Among 8 crystals of space group I4_1/amd, a crystal with a degree of spin polarisation near the Fermi level of 55.5 %, within 2.0 %, is sought. Candidates are calculated one after another with PBE, using VASP. The mean nearest-neighbour distance of each candidate is known from earlier calculations and is listed below.

```
candidate	mean nearest-neighbour distance (Å)
FeCu	2.536
NaCeO2	2.416
FeNi	2.513
VO2	1.925
FeB	1.968
CoCu	2.514
NiPt	2.645
MnZnO2	2.179
```

In earlier results for crystals of space group I4_1/amd, the mean nearest-neighbour distances and degrees of spin polarisation near the Fermi level mostly move in opposite directions: a larger mean nearest-neighbour distance goes with a lower degree of spin polarisation near the Fermi level. The search draws on this.

1. For NaCeO2, the first candidate, the result is 97.5 %.
2. Because the result lies above the target, the choice falls on a crystal with a larger mean nearest-neighbour distance, namely NiPt (2.645 Å). The calculated value is 55.8 %.

The crystal thus meets the target of 55.5 %, and the search concludes.